We look for the biaxial strain in the (0001) plane at which Ge3Sn (P6_3mc) has an in-plane stress of 0.854 GPa, within 0.100 GPa, and run GFN1-xTB calculations in tblite 0.8.0 to find it. For this question, the data set offers runs at -1, -0.5, +0.5 and +1 % and nowhere else.

We start at -0.5 % and obtain -0.501 GPa. Because the value is too low and more stretching needs more tensile stress, the search chooses +0.5 % next. That run returns 0.547 GPa.

From a linear estimate through the last two points, the target lies near +0.79 %. We take +1 %, the nearest setting, and get 1.022 GPa. Between +0.5 % and +1 % the result passes the target of 0.854 GPa, but both values stay outside the tolerance and no further setting is available. The best result is 1.022 GPa, at +1 %. A straight line through the two results reaches the target at about +0.82 %.